This search looks for the biaxial strain in the (0001) plane that gives ScInCu2O4 (P-3m1) a minimum direct gap of 1.024 eV, to within 0.006 eV. Each run is a PBE calculation in VASP 6.6.1. The possible settings are -3, -2, -1 and 0 %. Values between them were not calculated.

At 0 %, the first result is 0.969 eV.
A result that is too low at an extreme setting leaves settings on one side only. The search therefore continued with -2 %. This run gave 1.038 eV.
The target lies between the results at -2 % and 0 %. The next run is at -1 %, between the two. It gives 1.006 eV.
The search found no setting within the tolerance. The target of 1.024 eV falls between the results for -2 % and -1 %. No setting lies between these two. The best result is that for -2 %, 1.038 eV. A linear estimate puts the target at about -1.6 %.